Minimum direct gap screening across crystals of space group I-4m2

Question: which of 10 crystals of space group I-4m2 has a minimum direct gap of 0.498 eV, within 0.090 eV? Minimum direct gap was calculated one candidate at a time with PBEsol in the unnamed plane-wave code.

Each candidate already has a calculated volume per atom from earlier work. These are the values:

```
candidate   volume per atom (Å³)
Y2AlGa2N5                   13.6
Hf2SiGeO8                   11.2
In3AsP2                     26.3
Al3Ga2Sb5                   28.9
Al3Ga2P5                    20.3
Sc2SeS2                     23.5
Cd5TeSe4                    29.3
Al3Ga2As5                   22.8
Cd5TeSe2S2                  27.8
TiSnO4                      12.7
```

Earlier results for crystals of space group I-4m2 show that those with a larger volume per atom mostly have a smaller minimum direct gap. That guides the choice here. Al3Ga2P5 first: 1.515 eV. Since the value is too high, a larger volume per atom is needed. In3AsP2, with 26.3 Å³, gives 0.222 eV. Fitting a line through the last two results gives a volume per atom of roughly 25.0 Å³. Of the remaining crystals, Sc2SeS2 comes closest with 23.5 Å³, and gives 0.511 eV. This crystal meets the target within the tolerance. Total: three runs.